## Determination of the biaxial strain in the (110) plane at which SrNbO3 (cubic perovskite) attains a prescribed density

The biaxial strain in the (110) plane at which the density of SrNbO3 (cubic perovskite) attains 5.899 g/cm³, to within 0.007 g/cm³, is to be determined. For this purpose, calculations are carried out with PBEsol using Quantum ESPRESSO 7.5. The settings open to calculation are restricted to -2.25, -1.5, -0.75 and 0 %.

A first calculation is made at 0 %, giving 5.846 g/cm³.

The value obtained so far is too low. Since stretching a crystal usually lowers its density, the next run is made at -1.5 %, which gives 5.943 g/cm³.

From a straight line through the two most recent results, the target is expected at about -0.82 %. At -0.75 %, the closest setting available, 5.894 g/cm³ is obtained.

This value lies within the tolerance of the target, so the search is concluded after three runs.

A summary of every run described so far is provided below, with the runs listed in the order in which they were made.

```
strain (%)  density (g/cm³)
0                     5.846
-1.5                  5.943
-0.75                 5.894
```